This section describes a search among 12 crystals that contain molybdenum for a density of states near the Fermi level of 0.333 states/eV per atom (tolerance 0.010 states/eV per atom). Candidates were calculated sequentially with WC in Elk 10.4.9. Structural relaxation had been carried out with r2SCAN before the present calculations.

The following table gives the known mean atomic mass for every candidate.

```
candidate  structure  mean atomic mass (u)
Pt3Mo         I4/mmm                 170.3
MoB         I4_1/amd                  53.4
TiMoN2         P-3m1                  43.0
NbMoSi4       P4/mmm                  50.2
VMo        CsCl type                  73.4
MoB             Cmcm                  53.4
NbMoAs4           Cm                  81.4
Ti2GaMo       P4/mmm                  65.4
Ta2MoC3        P-3m1                  82.3
NbMoN2         P-3m1                  54.2
NbMo2      CdI2 type                  94.9
HfMo2C3        P-3m1                  67.7
```

Earlier results for crystals that contain molybdenum show that those with a higher mean atomic mass mostly have a higher density of states near the Fermi level, and this trend was used to guide the choice of candidates. Starting with Ti2GaMo, the calculated density of states near the Fermi level is 0.657 states/eV per atom. Since the result is too high, a candidate with a lower mean atomic mass was selected, namely NbMoSi4 (50.2 u), which gives 0.247 states/eV per atom. This is too low, so a crystal with a higher mean atomic mass was chosen next: NbMoN2, with a mean atomic mass of 54.2 u. It gives 0.407 states/eV per atom. As the result exceeds the target, we turned to MoB (I4_1/amd), whose mean atomic mass is lower (53.4 u). The calculated value is 0.337 states/eV per atom. This crystal is therefore the one sought, and the search ends here.